### MnCoNi6 (Pmm2): setting the volume per atom by strain along [010] under uniaxial stress

The question is which strain along [010] under uniaxial stress brings the volume per atom of MnCoNi6 (Pmm2) to 11.211 Å³, within 0.007 Å³. Calculations with MACE-MPA-0 in MACE 0.3.16 answer it. The available settings are -1, 0, +1 and +2 %. No others can be run.

The search starts at 0 %. The result is 11.162 Å³. The value so far is too low. It is known that stretching a crystal usually gives it more volume. This points to +2 %. The run there gave 11.260 Å³. A straight line through the last two runs reaches the target near +1.0 %. The nearest available setting is +1 %. It gives 11.215 Å³. The value falls inside the tolerance. The search took three runs in all.

The table lists every run described above, in the order made.

\begin{tabular}{lr}
\hline
strain (\%) & volume per atom (Å³) \\
\hline
0 & 11.162 \\
2 & 11.260 \\
1 & 11.215 \\
\hline
\end{tabular}